Choosing the isotropic strain at which AgInTe2 (chalcopyrite) attains a required shortest interatomic distance

This section looks for the isotropic strain at which the shortest interatomic distance of AgInTe2 (chalcopyrite) comes to 2.89 Å (to within 0.01 Å). The calculations use PBE in the unnamed plane-wave code. Runs are possible at 0, +0.75, +2.25 and +3 % and at no other settings.

Starting at 0 %, we obtain 2.81 Å. The value so far is too low. Since stretching the lattice lengthens the bonds, the next setting to try is +0.75 %, which gives 2.84 Å. The last two points, joined by a straight line, reach the target at about +2.00 %. The closest available setting, +2.25 %, gives 2.89 Å. That is close enough to the target to count, and the search ends here.